**The minimum direct gap of crystals of three elements and the search for a set value**

The task: find, among 16 crystals of three elements, one with a minimum direct gap of 1.97 eV, to within 0.20 eV. Each candidate is calculated separately with HSE06@PBE in GPAW 26.7.0. The atomic positions and cells were first relaxed with PBEsol. Each candidate has a known mean atomic mass, as follows:

| candidate | structure | mean atomic mass (u) |
|---|---|---|
| CsAgF2 | P4/mmm | 70 |
| Cd3HgSe4 | Pm | 107 |
| BaZn2F6 | P-3m1 | 42 |
| Al5GaP6 | P31m | 33 |
| Si2CO6 | C222 | 18 |
| MgCd2Te3 | I-4m2 | 105 |
| WBi2O6 | Aea2 | 78 |
| Cs2NaI3 | P-3m1 | 112 |
| Li2SeO4 | Cmcm | 22 |
| Li2PdO2 | Immm | 30 |
| CsAuTe | Pmma | 152 |
| Zr3HfO8 | Amm2 | 48 |
| Ag3Br2Cl | P-6m2 | 86 |
| KRhO2 | R-3m | 44 |
| Na2HF | P4/mmm | 16 |
| YAlO3 | P6_3/mmc | 33 |

Earlier results for crystals of three elements give a useful rule. A higher mean atomic mass mostly comes with a smaller minimum direct gap. So the mean atomic mass guides the choice. The first candidate is Na2HF. Its minimum direct gap comes out at 6.22 eV. This is too high. So the next crystal should have a higher mean atomic mass. We take MgCd2Te3, with mean atomic mass 105 u. It gives 1.97 eV. The result is within the tolerance of the target. We have found the crystal.